# The biaxial strain in the (0001) plane at which WMoSe4 (P-6m2) attains a given density

The task is to find the biaxial strain in the (0001) plane that brings the density of WMoSe4 (P-6m2) to 8.253 g/cm³, within 0.020 g/cm³, with PBE+D3(BJ) calculations in GPAW 26.7.0. Runs could be performed at -1.6, -0.8, 0, +0.8 and +1.6 % and at no other settings.

A first calculation at +1.6 % gives 8.141 g/cm³.
It is known that stretching a crystal usually lowers its density. As the current value is too low, the next run uses 0 % and gives 8.351 g/cm³.
By a linear estimate from the last two runs, the target lies at about +0.75 %. The nearest setting, +0.8 %, yields 8.245 g/cm³.
This lies within the tolerance, and the search ends after three runs.